Among 8 crystals of space group P6_3/mmc, a crystal is sought whose maximum zone-centre phonon frequency without LO shift is 679.56 cm⁻¹, to within 8.00 cm⁻¹. For this purpose the maximum zone-centre phonon frequency without LO shift is calculated candidate by candidate with r2SCAN+D4 using the unnamed code. Earlier calculations provide the volume per atom for every candidate. These values are collected in the following table.

```json
[
  {"candidate": "GaTe", "volume per atom (Å³)": 30.7},
  {"candidate": "CuInS2", "volume per atom (Å³)": 22.5},
  {"candidate": "GaS", "volume per atom (Å³)": 21.6},
  {"candidate": "GaN", "volume per atom (Å³)": 11.1},
  {"candidate": "AlAgS2", "volume per atom (Å³)": 19.4},
  {"candidate": "GaSe", "volume per atom (Å³)": 24.7},
  {"candidate": "AlCuS2", "volume per atom (Å³)": 18.3},
  {"candidate": "AlAuS2", "volume per atom (Å³)": 19.1}
]
```

Among crystals of space group P6_3/mmc, earlier results indicate that the maximum zone-centre phonon frequency without LO shift is mostly lower where the volume per atom is larger. The candidates are selected with this in mind. The calculation is first performed for AlAgS2, yielding a maximum zone-centre phonon frequency without LO shift of 501.05 cm⁻¹. This result is too low, so a crystal with a smaller volume per atom is taken next: GaN, with a volume per atom of 11.1 Å³. It gives 674.66 cm⁻¹. With this, the crystal that was sought has been found.